Volume per atom among crystals that contain sodium

The question considered here is which of 8 crystals that contain sodium has a volume per atom of 11.2 Å³, within 0.5 Å³. The volume per atom is calculated for one candidate at a time with PBEsol in VASP. The following table gives the mean atomic mass of every candidate, which is available beforehand:

| candidate | mean atomic mass (u) |
|---|---|
| Na2S (antifluorite) | 26.0 |
| NaH2N (Fddd) | 9.8 |
| Na2ZnGeO4 (P-3m1) | 31.0 |
| NaSbO2 (C2/c) | 44.2 |
| NaLiAlCoO4 (Cm) | 22.5 |
| Na2LiSbO4 (P-6m2) | 29.8 |
| Na3TeF (Pm-3m) | 43.1 |
| NaAlTe2 (I4/mcm) | 76.3 |

The selection is guided by a trend found earlier for crystals that contain sodium: those with a higher mean atomic mass tend to have a larger volume per atom.

The first calculation concerns NaAlTe2, and the result is 27.9 Å³.

The value lies above the target. The search therefore turns to Na2S, whose mean atomic mass of 26.0 u is lower, and obtains 22.9 Å³.

This is too high, so a crystal with a lower mean atomic mass is taken next: NaH2N, whose mean atomic mass is 9.8 u. It gives 11.1 Å³.

This crystal therefore meets the requirement, and the search ends.